Among 10 crystals of the CdI2 type that contain sulfur, which one has a maximum zone-centre phonon frequency without LO shift of 572.82 cm⁻¹? The tolerance is 5.00 cm⁻¹. Candidates are calculated one after another with PBE+D3(BJ) in VASP. Earlier calculations provide one mean nearest-neighbour distance per candidate. The table lists these values.

| candidate | mean nearest-neighbour distance (Å) |
|---|---|
| SnS2 | 2.582 |
| TaS2 | 2.466 |
| IrS2 | 2.364 |
| SiS2 | 2.303 |
| PtS2 | 2.392 |
| HfS2 | 2.536 |
| VS2 | 2.332 |
| NbS2 | 2.467 |
| TiS2 | 2.408 |
| ZrS2 | 2.557 |

For crystals of the CdI2 type that contain sulfur, earlier results link the mean nearest-neighbour distance and the maximum zone-centre phonon frequency without LO shift. Where the mean nearest-neighbour distance is larger, the maximum zone-centre phonon frequency without LO shift is mostly lower. This guides the selection.

First, ZrS2 is calculated. The result is 324.28 cm⁻¹. This is too low. A crystal with a smaller mean nearest-neighbour distance is next: SiS2, with 2.303 Å. It gives 570.81 cm⁻¹. This is the crystal that was looked for. No further candidates need to be checked.